The change in volume per atom of point defects in crystals that contain selenium: a targeted search

Which of 11 point defects in crystals that contain selenium has a change in volume per atom of 2.41 %, within 0.06 %? The change in volume per atom was calculated for one candidate at a time with LDA in CP2K 2026.2. The distance to the site's neighbours of each candidate is known from earlier calculations and is listed in the table below.

<table>
<tr><th>candidate</th><th>crystal structure</th><th>defect</th><th>mean distance to neighbours (Å)</th></tr>
<tr><td>Mo2TeSe2S</td><td>P3m1</td><td>Br-doped, +1.5% biaxial strain in the (0001) plane, cell of 24 atoms</td><td>2.603</td></tr>
<tr><td>Bi2Se3</td><td>R-3m</td><td>Sb-doped, cell of 35 atoms</td><td>2.982</td></tr>
<tr><td>Mo2Se3S</td><td>P3m1</td><td>P-doped, cell of 24 atoms</td><td>2.401</td></tr>
<tr><td>Sb2Te2Se</td><td>R-3m</td><td>Br-doped, cell of 35 atoms</td><td>3.060</td></tr>
<tr><td>Al2Se2BrCl</td><td>Pmm2</td><td>6.25% Sb, −1.2% biaxial strain in the (001) plane</td><td>2.663</td></tr>
<tr><td>Ga4Se3S</td><td>P3m1</td><td>25% Si</td><td>2.373</td></tr>
<tr><td>ZrSn4Se2S8</td><td>P3m1</td><td>8.33% Bi</td><td>2.749</td></tr>
<tr><td>CdHg2Te2Se</td><td>P3m1</td><td>Br-doped, cell of 24 atoms</td><td>2.943</td></tr>
<tr><td>ZnGeSeC</td><td>I2_12_12_1</td><td>12.5% Ga, +3% biaxial strain in the (100) plane</td><td>1.986</td></tr>
<tr><td>CdHgSeS</td><td>P3m1</td><td>Sb-doped, cell of 36 atoms</td><td>2.702</td></tr>
<tr><td>Sb2TeSe2</td><td>R3m</td><td>14.3% I, −1% biaxial strain in the (0001) plane</td><td>3.152</td></tr>
</table>

Among point defects in crystals that contain selenium, a larger distance to the site's neighbours has in earlier results mostly gone together with a larger change in volume per atom, and the search makes use of this.

1. Starting with ZnGeSeC with 12.5% Ga, the result is -0.08 %.
2. The next candidate is Br-doped CdHg2Te2Se, selected for its larger distance to the site's neighbours of 2.943 Å, since the previous value was too low. Its result is 2.38 %.

The result falls within the tolerance, so this crystal is the one that was looked for, and the search ends after two runs.